Find the thickness of a film with (010) faces for which the minimum direct gap of MgGeN2 (Pna2_1) equals 2.029 eV, within 0.005 eV. The calculations use LDA and run in CP2K 2026.2. The atomic positions and cells had already been relaxed with PBE. A calculation is possible at 6.7, 10, 13.3 and 16.6 Å, but at no other setting.

Start with 13.3 Å. The calculation returns 2.103 eV. The value is above the target. We do not yet know the direction. A second run at 6.7 Å gives 2.031 eV. That is within the tolerance, and no further run is needed.